Using PET-MAD-S 1.6 in UPET 0.3.1, we determine at which biaxial strain in the (100) plane the in-plane stress of TaInO4 (Cmmm) comes to -10.053 GPa, within 0.900 GPa. For this question, results exist at -2, -1, +1 and +2 % only.

Run one is made at -1 %. It gives -4.761 GPa.
Because more stretching needs more tensile stress, a result that is too high tells us which side to search on. The next run uses -2 % and gives -10.198 GPa.
That result is close enough to the target of -10.053 GPa, and no further runs are needed.